CdSe (zinc blende): which thickness of a film with (110) faces gives a minimum direct gap of 1.31 eV, to within 0.04 eV? Calculations with RPBE in Quantum ESPRESSO 7.5 should answer this. The crystal structures used here come from relaxations done with PBEsol. We are restricted to 4.3, 8.6, 12.9 and 17.2 Å. Any other setting cannot be run.

Starting at 17.2 Å gives 1.17 eV. A value below the target at the end of the range leaves only one direction open. The run with 12.9 Å comes next and gives 1.29 eV. That meets the target of 1.31 eV within tolerance. No further runs needed.